The aim was to find, among 10 crystals with the half-Heusler structure, one whose transverse speed of sound is 3.1 km/s to within 0.1 km/s. I used MACE-MPA-0 in MACE and calculated one candidate at a time. For each candidate, the mean nearest-neighbour distance is already known from earlier calculations. I collect these values in the following table.

```
candidate,mean nearest-neighbour distance (Å)
GdNiBi,2.831
TiRuTe,2.669
ScNiSb,2.646
LuPtBi,2.876
VRuSi,2.494
ScNiAs,2.520
ScNiBi,2.712
CePdSn,2.932
LiZnN,2.125
ScNiP,2.446
```

I relied on a trend seen in earlier results for crystals with the half-Heusler structure: where the mean nearest-neighbour distance is larger, the transverse speed of sound mostly falls.

My first calculation was for CePdSn. The result is 2.0 km/s. Too low, so I looked for a smaller mean nearest-neighbour distance and took TiRuTe (2.669 Å). The result is 2.5 km/s. A straight line through the last two results puts the target at a mean nearest-neighbour distance of about 2.353 Å. Of the remaining candidates, ScNiP comes closest (2.446 Å), and it gives 3.7 km/s. A straight line through the last two results puts the target at a mean nearest-neighbour distance of about 2.558 Å. Of the remaining candidates, ScNiAs comes nearest, at 2.520 Å. It gives 3.4 km/s. The linear estimate from the last two results is a mean nearest-neighbour distance of about 2.594 Å. Among the remaining crystals, ScNiSb with 2.646 Å is nearest, and its result is 3.2 km/s. So this is the crystal that the search was meant to find, reached after five runs.